The aim here is to find the biaxial strain in the (10-10) plane that gives TaVBe2C2 (P-6m2) a volume per atom of 8.903 Å³ within 0.010 Å³. All calculations were done with PET-OMat-S in UPET. Only -0.75, 0, +0.75 and +1.5 % can be used as settings.

I started at 0 %, which gives 8.726 Å³. I found the value to be too low. As stretching a crystal usually gives it more volume, the next setting to try was +0.75 %, and it gave 8.811 Å³. A linear estimate from the last two points gives about +1.56 %, so I chose the nearest available setting, +1.5 %. This yields 8.903 Å³. The value is within the tolerance, so the search was complete after three runs.